At which pressure does the maximum zone-centre phonon frequency without LO shift of GdN (rock salt) reach 203.01 cm⁻¹, within 3.00 cm⁻¹? Calculations with PBEsol in VASP answer this. Sampling is restricted to 0, 4, 8 and 12 GPa, with nothing in between.

First run: 0 GPa, giving 157.16 cm⁻¹. Too low: that was the outcome of the first run, made at the end of the available range. With the search now confined to one side, 4 GPa is tried next and gives 182.36 cm⁻¹. Following a straight line through the last two runs leads to about 7.3 GPa. At 8 GPa, nearest to that, the result is 204.07 cm⁻¹. The target of 203.01 cm⁻¹ is met within the tolerance, and the search is complete after three runs.